## Selecting a crystal by its density from among crystals with the Heusler structure that contain ruthenium

The task is to find, among 14 crystals with the Heusler structure that contain ruthenium, a crystal with a density of 7.9 g/cm³, within 0.2 g/cm³. Candidates are calculated one after another with PBEsol in GPAW 26.7.0.

The following table gives the known mean atomic mass of every candidate.

```
candidate,mean atomic mass (u)
LuTiRu2,106
GaFe2Ru,71
AlRu2Mo,81
FeRu2Pb,116
ScZn2Ru,69
Ni2RuPb,106
AgPd2Ru,105
Ni2RuGe,73
LuRu2Sn,124
Ni2RuSn,84
ScGa2Ru,71
HfRu2Sn,125
AlGaRu2,75
AlRu2W,103
```

The choice is guided by earlier results for crystals with the Heusler structure that contain ruthenium, which show that those with a higher mean atomic mass mostly have a higher density.

The first candidate is LuTiRu2, and its density comes out as 11.1 g/cm³.

Too high. We move to a lower mean atomic mass and take ScZn2Ru, whose mean atomic mass is 69 u. The result is 7.7 g/cm³.

The result falls within the tolerance, and the search among the crystals stops here after two runs.